### Finding the pressure that gives HfSnSe2S2 (P3m1) a chosen minimum direct gap

This search uses PBE0@PBE in GPAW 26.7.0 to find the pressure at which HfSnSe2S2 (P3m1) reaches a minimum direct gap of 2.814 eV within 0.006 eV. The structures themselves come from an earlier relaxation with PBE+D3(BJ), not from the method used for the properties. The available settings are 0, 1, 2 and 4 GPa. Any answer therefore has to be one of these values.

At 0 GPa, the starting point, the calculation yields 2.833 eV. With the starting setting at one extreme and its result too high, the remaining options all lay in one direction. Following that direction, 2 GPa was run next and gave 2.792 eV. A linear estimate from the last two runs puts the target at roughly 0.9 GPa. The nearest setting available is 1 GPa, and the run there yields 2.816 eV. This meets the target within the tolerance, and the search stops here. All together, three runs were made.